## Finding the pressure at which Nb2C (CdI2 type) reaches a given mean nearest-neighbour distance

Here it is shown how the pressure can be found at which the mean nearest-neighbour distance of Nb2C (CdI2 type) equals 2.2034 Å to within 0.0010 Å. Each run is a calculation with LAK in VASP 6.6.1. Calculations can be run only at the following settings: 0, 3, 6 and 12 GPa.

At 3 GPa, the first run gives 2.2064 Å. A value that is too high has been obtained. As pressure usually brings the atoms closer together, the next run is made at 12 GPa. This run yields 2.1861 Å. The results at 3 GPa and 12 GPa lie on either side of the target. The next run is therefore made at 6 GPa, which lies between them, and 2.1993 Å is obtained. For the target of 2.2034 Å, the two neighbouring settings 3 GPa and 6 GPa bracket the value, but each misses it by more than the tolerance. The closest result is therefore taken: 2.2064 Å, obtained with 3 GPa. A linear estimate places the target at about 4.3 GPa.